Biaxial strain in the (001) plane required for a target volume per atom in BaCaTi2O6 (P4/mmm)

This section finds, by CHGNet 0.3.0+D3(BJ) calculations in the chgnet package, the biaxial strain in the (001) plane at which the volume per atom of BaCaTi2O6 (P4/mmm) comes within 0.040 Å³ of 12.441 Å³. Calculations are available only at -1.5, 0, +1.5 and +3 %.

Run 1: 0 %, result 12.190 Å³.

It is known that stretching a crystal usually gives it more volume. As the value so far is too low, the search continued with +3 %. The result was 12.679 Å³.

A straight line through the last two results puts the target near +1.5 %. At +1.5 %, the nearest setting available, the value is 12.425 Å³.

The deviation from the target 12.441 Å³ is within the tolerance, so the search stops here.